Using PET-OMat-S in UPET, we calculate the bulk modulus of 10 crystals that contain tantalum one by one until we find a value within 5.0 GPa of 142.9 GPa. For each candidate we already have the volume per atom from previous calculations, as listed here:

| candidate | volume per atom (Å³) |
|---|---|
| TaNbTe8 (P422) | 30.03 |
| ScTaPd2Ge2 (R3m) | 18.76 |
| TaV2Ge6 (C222) | 15.42 |
| Ta2NbC3 (P-6) | 12.32 |
| TiTaPt2Si4 (P2/m) | 15.25 |
| Ta4PC3 (Pm-3m) | 12.56 |
| TaMn6PtN2 (P4/mmm) | 11.41 |
| TaNbAl4Ni2 (Cm) | 14.78 |
| TaWO5 (Amm2) | 14.21 |
| Ta7Cu6 (R-3m) | 15.16 |

We rely on a trend seen earlier for crystals that contain tantalum: where the volume per atom is larger, the bulk modulus is mostly lower. This helps decide which candidate comes next.

Run 1: TaNbTe8, giving 27.4 GPa. To bring the value up toward the target, we try a smaller volume per atom. ScTaPd2Ge2, at 18.76 Å³, gives 130.4 GPa. The last two results, joined by a straight line, indicate a volume per atom of about 17.39 Å³. The next candidate is therefore TaV2Ge6, whose volume per atom of 15.42 Å³ is closest, and the calculation gives 141.0 GPa. That meets the requirement, and this crystal is the one the search was after. The search took three runs.